I sought, among 10 crystals that contain tin, a crystal with a density of 8.808 g/cm³ within 0.400 g/cm³. The density was computed with HSE12 in the unnamed plane-wave code, one candidate at a time. I list here the mean atomic mass of the candidates, a quantity already available for all of them.

```
candidate    structure  mean atomic mass (u)
Zr3Sn            Pm-3n                 98.10
Mo3Sn            Pm-3n                101.64
Nb3Sn            Pm-3n                 99.36
Au5Sn              R32                183.93
Fe2PtSn          F-43m                106.37
Re3Sn            Pm-3n                169.34
CuAgHgSnSe4        I-4                100.83
AuSn         NiAs type                157.84
Cu2HgSnSe4       I-42m                 95.28
Ag5Sn              R32                109.68
```

My choice is guided by earlier results for crystals that contain tin, in which those with a higher mean atomic mass mostly also show a higher density. The search starts with Zr3Sn. Its density is 7.320 g/cm³. This is too low, so I turned to a crystal with a higher mean atomic mass: Ag5Sn, whose mean atomic mass is 109.68 u. It gives 9.815 g/cm³. A straight line through the last two results puts the target at a mean atomic mass of about 105.01 u. Of the remaining candidates, Fe2PtSn comes nearest, at 106.37 u, and it gives 11.595 g/cm³. Contrary to expectation, Fe2PtSn moves the result away from the target. The mean atomic mass is thus only a partial guide, but I keep to the search. As the value is too high, I went on to Nb3Sn, whose mean atomic mass of 99.36 u is lower. The calculation gives 8.971 g/cm³. Nb3Sn meets the target of 8.808 g/cm³ with 8.971 g/cm³, after four runs.